Finding the strain along [001] under uniaxial stress that gives TiPtSi (half-Heusler) the wanted volume per atom

At which strain along [001] under uniaxial stress does the volume per atom of TiPtSi (half-Heusler) come to 17.126 Å³, within 0.004 Å³? Calculations with PBE in VASP 6.6.1 answer this. The settings that can be run are -1, -0.5, 0, +0.5 and +1 %, and nothing in between.

We start at 0 % and obtain 17.085 Å³.

So far the result is too low, and it is known that stretching a crystal usually gives it more volume. The search therefore continues with +1 % and obtains 17.128 Å³.

That is close enough to 17.126 Å³ to lie within the tolerance, so the search stops after two runs.